### Searching crystals of three elements for a chosen shear modulus

This search runs through 12 crystals of three elements, one LAK calculation in VASP 6.6.1 at a time, until a shear modulus of 40.8 GPa, within 3.0 GPa, turns up. Each candidate's mean nearest-neighbour distance comes from earlier calculations and appears in the table below.

| candidate | structure | mean nearest-neighbour distance (Å) |
|---|---|---|
| Li4I3Br | Pm-3m | 2.9928 |
| BeSeO4 | I-4 | 1.6302 |
| KPbCl3 | cubic perovskite | 3.0836 |
| GaAlP2 | P-4m2 | 2.3813 |
| Zr3GeO8 | P-43m | 1.9814 |
| CaSnO3 | cubic perovskite | 2.1830 |
| KHgCl3 | cubic perovskite | 2.8853 |
| BeTeO4 | I-4 | 1.6575 |
| Al3Sb2As | P3m1 | 2.5961 |
| Li4IBr3 | Pm-3m | 2.8471 |
| AlInAs2 | P-4m2 | 2.5459 |
| ZrSnO3 | cubic perovskite | 2.2684 |

The search draws on a trend in earlier results for crystals of three elements. Those with a larger mean nearest-neighbour distance mostly show a lower shear modulus.

First up is KPbCl3, yielding 7.8 GPa.

To raise the value, we try AlInAs2, with a mean nearest-neighbour distance of 2.5459 Å, which is smaller. It returns 37.7 GPa.

That is too low, so we pick a crystal with a smaller mean nearest-neighbour distance: GaAlP2, with 2.3813 Å. It gives 59.4 GPa.

After three runs, the search ends without a match. The results so far and the rule that guides the search put the mean nearest-neighbour distance of the wanted crystal between 2.3813 Å and 2.5459 Å, yet none of the untried candidates falls in that range. The closest result belongs to AlInAs2, at 37.7 GPa.